# Choosing the biaxial strain in the (001) plane that gives CdHgI4 (P-4m2) a target volume per atom

Let us find the biaxial strain in the (001) plane at which CdHgI4 (P-4m2) reaches a volume per atom of 39.85 Å³, to within 0.03 Å³. We try settings one at a time, calculating each with VASP at the PBE+D3(BJ) level. Keep in mind that results can be obtained for -2.25, -1.5, -0.75 and 0 % only, so those are the settings we can check.

We start at 0 %. The result is 40.26 Å³. With the result too high, we use a piece of physics: stretching a crystal usually gives it more volume. That puts the next setting at -0.75 %, and the calculation gives 40.06 Å³. A linear estimate from the last two runs puts the target at roughly -1.54 %. The nearest setting we can use is -1.5 %, which gives 39.86 Å³. That is within the tolerance of the target, so no further runs are needed.